For Zr4AlN3 (P6_3/mmc), the pressure is sought at which the change in volume per atom comes to -1.7 % within 0.2 %. The runs use PBEsol in VASP 6.6.1. Calculations are available only at the following settings: 2.5, 5, 7.5 and 10 GPa.

Starting at 7.5 GPa, the value comes out as -3.6 %. A second run is needed to find the direction, since the value is too low. At 5 GPa it gives -2.4 %.

A straight line through the last two runs reaches the target at about 3.5 GPa. The nearest available setting, 2.5 GPa, gives -1.3 %. No available setting meets the target of -1.7 %. The results for the neighbouring settings 2.5 GPa and 5 GPa bracket it, but neither lies within the tolerance. The closest is 2.5 GPa, with -1.3 %. A straight line between the two results reaches the target at about 3.4 GPa.